Search over biaxial strain in the (11-20) plane for a wanted density of AlP (NiAs type)

At which biaxial strain in the (11-20) plane does the density of AlP (NiAs type) reach 3.099 g/cm³ within 0.004 g/cm³? Determined by calculations with r2SCAN in the unnamed code. Runs are possible only at -2.25, -1.5, -0.75 and 0 %.

First run at -0.75 % gives 3.040 g/cm³. The result is too low, and stretching a crystal usually lowers its density. The search therefore continues with -1.5 %, giving 3.070 g/cm³. A straight line through the last two runs reaches the target at about -2.23 %. The nearest available setting, -2.25 %, gives 3.098 g/cm³. That matches 3.099 g/cm³ within tolerance, and the search stops here, after three runs.